## Looking through crystals that contain oxygen for a set value of band gap

Using rVV10 in VASP, we go through 11 crystals that contain oxygen one at a time, looking for a band gap of 1.27 eV within 0.20 eV. For the structures, we relied on a prior relaxation with r2SCAN.

We start from the known mean atomic mass of each candidate:

\begin{tabular}{lrr}
\hline
candidate & structure & mean atomic mass (u) \\
\hline
Ga3AsP2O12 & C2 & 30 \\
YScSi2O7 & C2 & 27 \\
Lu2SO2 & Ima2 & 83 \\
SrSO3 & P2\_1/m & 34 \\
ZrSnO3 & P4mm & 52 \\
Zn2SnO4 & Imma & 45 \\
BaCaSn2O6 & P4/mmm & 51 \\
Ba2PdO3 & Immm & 72 \\
Ba2SnPbO6 & I4/m & 70 \\
Li7SbO6 & R3 & 19 \\
BaSbO3 & C2/m & 61 \\
\hline
\end{tabular}

The choice is guided by earlier results for crystals that contain oxygen, in which those with a higher mean atomic mass mostly have a smaller band gap.

Our first calculation, for Ba2PdO3, gives 0.00 eV. Too low, so we move to a lower mean atomic mass and try BaSbO3 (61 u), which gives 0.74 eV. By a linear estimate, the target should sit at a mean atomic mass near 53 u. So we try ZrSnO3, whose mean atomic mass of 52 u is closest, and obtain 1.29 eV. That is within the tolerance, so the search is over.